### Searching crystals that contain cobalt for a target formation energy

The task is to find, among 14 crystals that contain cobalt, one with a formation energy of -0.4476 eV/atom, to within 0.0300 eV/atom. Each candidate is calculated separately with MACE-MPA-0 in MACE. For each candidate, the mean nearest-neighbour distance is already known from previous calculations:

| candidate | mean nearest-neighbour distance (Å) |
|---|---|
| CoSb2 (Pa-3) | 2.570 |
| Co2NiSi6 (I4/mmm) | 2.320 |
| CoPt (CsCl type) | 2.612 |
| CoNiPdPt (Pmmm) | 2.645 |
| CoPd2RuSi8 (P4mm) | 2.415 |
| HfCoPdSi2 (I-4m2) | 2.437 |
| Al8Co3Ni2Cu3 (Pmm2) | 2.483 |
| Fe2Co3Ni (P3m1) | 2.492 |
| CoCu (P2/m) | 2.464 |
| Co2Si (P-62m) | 2.278 |
| Fe2CoNi2Pt3 (Pmmm) | 2.609 |
| TiCoMo (Ima2) | 2.479 |
| Fe4Co3Pt (Cmmm) | 2.495 |
| LuCo2SiGe (I4mm) | 2.419 |

For crystals that contain cobalt, previous results suggest a simple guide: where the mean nearest-neighbour distance is larger, the formation energy is mostly higher as well. The candidates are picked with this in mind.

For Fe2CoNi2Pt3, the first candidate, the calculated formation energy is -0.1752 eV/atom.

Since the result lies above the target, we turn to a crystal with a smaller mean nearest-neighbour distance. This is Fe4Co3Pt, at 2.495 Å, and it gives -0.0597 eV/atom.

The result for Fe4Co3Pt moved away from the target, against the rule of thumb, so the mean nearest-neighbour distance is not all that counts. The search continues. Since the result lies above the target, we turn to a crystal with a smaller mean nearest-neighbour distance. This is Co2NiSi6, at 2.320 Å, and it gives -0.4605 eV/atom.

This crystal meets the target of -0.4476 eV/atom, and the search stops after three runs.